Which of 13 crystals that contain yttrium has a maximum zone-centre phonon frequency without LO shift of 265.6 cm⁻¹, within 10.0 cm⁻¹? Candidates are calculated one at a time with PBE+D3(BJ) in VASP 6.6.1.

The following table gives the known mean atomic mass of every candidate.

| candidate | mean atomic mass (u) |
|---|---|
| YScO3 (P3m1) | 36.37 |
| LuYCl6 (C2) | 59.57 |
| LaYGeI2 (R3m) | 110.85 |
| YNbSe4 (P-6m2) | 82.95 |
| YBiS2O (P4/nmm) | 75.60 |
| YBiO3 (Pmm2) | 69.18 |
| Y2Te2S (R-3m) | 93.01 |
| YTeCl (P6_3mc) | 83.99 |
| YAlO3 (P3m1) | 32.78 |
| LiYNCl (R3m) | 36.33 |
| Y2Se3 (R-3m) | 82.95 |
| YIO (P4/nmm) | 77.27 |
| YI3 (P-31m) | 117.40 |

For crystals that contain yttrium, earlier results indicate that the maximum zone-centre phonon frequency without LO shift is mostly lower when the mean atomic mass is higher. This rule guided the next choice. For the first candidate, YBiS2O, the result is 516.1 cm⁻¹. Since the value is too high, the next candidate should have a higher mean atomic mass. LaYGeI2 (110.85 u) is chosen and gives 200.2 cm⁻¹. Since the value is too low, the next candidate should have a lower mean atomic mass. Y2Te2S (93.01 u) is chosen and gives 239.6 cm⁻¹. Too low a value calls for a lower mean atomic mass. The next candidate, YNbSe4 with 82.95 u, gives 256.7 cm⁻¹. This crystal is therefore the one that was looked for.